Screening of sheets that contain sulfur for a chosen minimum direct gap

To find which of 11 sheets that contain sulfur has a minimum direct gap of 1.21 eV within 0.04 eV, I calculated the candidates one by one using VASP at the rev-vdW-DF2 level. For each candidate, the mean nearest-neighbour distance was already available from earlier calculations. These values are as follows.

\begin{tabular}{lrr}
\hline
candidate & form & mean nearest-neighbour distance (Å) \\
\hline
Ge2BiSbS5 & single layer & 2.71 \\
WS2 & parallel, S over a hollow & 2.42 \\
GaInS2 & turned 180°, S over In & 2.45 \\
ZrSeS & 4 layers & 2.61 \\
SnBiSbS4 & single layer & 2.78 \\
SnSb2Te2S2 & 2 layers & 2.89 \\
As4Te3S3 & single layer & 2.54 \\
WMoTe2S2 & 3 layers & 2.51 \\
ZrHf4S10 & 2 layers & 2.54 \\
Sn2Pb2TeS3 & single layer & 2.72 \\
PtSnS4 & 2 layers & 2.44 \\
\hline
\end{tabular}

Among sheets that contain sulfur, a larger mean nearest-neighbour distance has mostly gone with a smaller minimum direct gap in earlier results. This guided the choice of candidates.

A first calculation for As4Te3S3 gave 1.09 eV. With the result too low, a smaller mean nearest-neighbour distance was called for, and GaInS2 (2.45 Å) came next, giving 1.41 eV. A straight line through the last two results put the target at a mean nearest-neighbour distance of about 2.51 Å. Of the remaining candidates, WMoTe2S2 came nearest (2.51 Å) and gave 1.20 eV. That places the crystal within the tolerance, and the search among the candidates ended there.